Finding the biaxial strain in the (001) plane that gives Mo3P (I-42m) its wanted mean nearest-neighbour distance

For Mo3P (I-42m), we search for the biaxial strain in the (001) plane that yields a mean nearest-neighbour distance of 2.440 Å within 0.003 Å, running PET-OMat-S calculations in UPET 0.3.1. We restrict the runs to -3.6, -2.4, -1.2 and 0 %, and no intermediate settings are computed.

Starting at 0 %, we find 2.471 Å. The search now has a value that is too high. Because stretching a crystal usually moves its atoms apart, it turns to -2.4 %, and this run produces 2.438 Å. With this result inside the tolerance, the search concludes. The runs, interpolated, give exactly 2.440 Å at about -2.25 %.